Which of the crystals that contain tin meets a shear modulus target

Question: which of 10 crystals that contain tin has a shear modulus of 40.27 GPa, within 3.00 GPa? The shear modulus is calculated for one candidate at a time with SevenNet-l3i5 in SevenNet. Candidates and their mean nearest-neighbour distance from prior calculations:

```
candidate          structure  mean nearest-neighbour distance (Å)
LiAlSn2O6                 R3                               1.9877
HfSi2Ge2Sn3O16            C2                               1.7963
SrHf2SnO6             P4/mmm                               2.2375
Ge2SnN4               P2_1/m                               1.8825
SnPbSeO2              P4/mmm                               2.3852
CuAuSn8                 C222                               2.8274
Ge3Sn3As8                 R3                               2.5607
Ni3Sn2Sb              P6/mmm                               2.6519
ThPdSn          half-Heusler                               2.9466
Ta3Nb3HgSn                R3                               2.7210
```

Earlier results for crystals that contain tin show that a larger mean nearest-neighbour distance mostly goes with a lower shear modulus. This guides the choice of the next candidate. For HfSi2Ge2Sn3O16, calculated first, the result is 48.35 GPa. The result is too high. The next candidate is LiAlSn2O6, with a larger mean nearest-neighbour distance of 1.9877 Å. It gives 77.06 GPa. LiAlSn2O6 does not follow the rule of thumb: its result is further from the target. Other factors besides the mean nearest-neighbour distance play a part. A larger mean nearest-neighbour distance should lower the result. Candidate Ge3Sn3As8 (2.5607 Å) gives 6.26 GPa. A straight line through the last two results puts the target at a mean nearest-neighbour distance of about 2.2854 Å. Nearest among those left: SrHf2SnO6 (2.2375 Å), giving 79.92 GPa. A linear estimate through the last two points gives a mean nearest-neighbour distance of about 2.4115 Å. Candidate SnPbSeO2 (2.3852 Å) is nearest and gives 39.49 GPa. The target was 40.27 GPa, and this crystal meets it. Search stopped after five runs.